9 crystals that contain niobium are candidates. Target maximum zone-centre phonon frequency without LO shift: 690 cm⁻¹, within 20 cm⁻¹. Each is calculated in turn with PET-MAD-S 1.6 in UPET.

Candidates and their known mean atomic mass:

| candidate | structure | mean atomic mass (u) |
|---|---|---|
| Nb6AlIn | Pm-3 | 87 |
| NbMoAs2 | P2_1/m | 85 |
| Ta2NbRu3 | P4/mmm | 126 |
| TaNbBiAs | Cm | 139 |
| TaNbRu2 | P4/mmm | 119 |
| ZrNbN2 | I4_1/amd | 53 |
| TaNbO5 | I4mm | 51 |
| TaNbWC3 | I4mm | 82 |
| Ti2Nb2CN3 | Cmmm | 42 |

Among crystals that contain niobium, a higher mean atomic mass has mostly gone with a lower maximum zone-centre phonon frequency without LO shift in earlier results. The choice follows this.

The first candidate, TaNbO5, gives 1035 cm⁻¹.

To bring the result down, Nb6AlIn was tried, having a higher mean atomic mass of 87 u. It gives 276 cm⁻¹.

The value lies below the target, and a candidate with a lower mean atomic mass is taken: ZrNbN2 (53 u), which gives 487 cm⁻¹.

The search stops here. Judging by the results so far and the rule that guided the search, the wanted crystal has a mean atomic mass between 51 u and 53 u. None of the candidates not yet tried is in that range. The closest so far is ZrNbN2, with 487 cm⁻¹.